# The electron affinity across films with (11-20) faces that contain oxygen: finding a match

The task is to find, among 11 films with (11-20) faces that contain oxygen, a crystal whose electron affinity is 4.2 eV to within 0.1 eV. Each candidate is calculated in turn with PBEsol, using VASP.

Before starting, we gather the band gap of each candidate from earlier calculations in the following table.

| candidate | crystal structure | film | band gap (eV) |
|---|---|---|---|
| Sc2SeSO(11-20) | P6_3mc | 3.6 Å | 1.94 |
| NaYSO(11-20) | P3m1 | 8.5 Å | 2.80 |
| AlInO3(11-20) | R3m | 4.9 Å | 1.20 |
| MgO2(11-20) | R-3m | 6.3 Å | 2.36 |
| Y2SO2(11-20) | P-3m1 | 3.8 Å | 2.68 |
| AlBiO3(11-20) | R-3 | 7.6 Å | 2.58 |
| MgZn2O3(11-20) | P3m1 | 4.8 Å | 1.93 |
| MgZnO2(11-20) | R-3m | 7.5 Å | 0.91 |
| LiBiO3(11-20) | R-3c | 10.8 Å | 0.20 |
| ZnCd2HgO4(11-20) | P3m1 | 3.5 Å | 1.30 |
| HfZnO3(11-20) | R3c | 7.9 Å | 2.92 |

The choice of candidates is guided by earlier results for films with (11-20) faces that contain oxygen, in which a larger band gap mostly comes with a smaller electron affinity.

1. As a first candidate we take Y2SO2(11-20), which gives 2.3 eV.
2. Since we are below the target, the next candidate should have a smaller band gap. We choose ZnCd2HgO4(11-20), whose band gap is 1.30 eV, and get 4.2 eV.

With this result the search is over, because this crystal is the one being sought.